For Rb4VGaF12 (P-3m1), the strain along [0001] under uniaxial stress that brings the density to 3.841 g/cm³ within 0.008 g/cm³ was sought through calculations with PBEsol in GPAW 26.7.0. No settings other than -3, -1.5, 0, +1.5 and +3 % can be used in the calculations.

The first run, at 0 %, gave 3.754 g/cm³. Because stretching a crystal usually lowers its density, a value that is too low indicates on which side the next setting should lie. Accordingly, -3 % was tried, with a result of 3.840 g/cm³. The value agrees with the target of 3.841 g/cm³ within the tolerance, and the search was therefore stopped after two runs.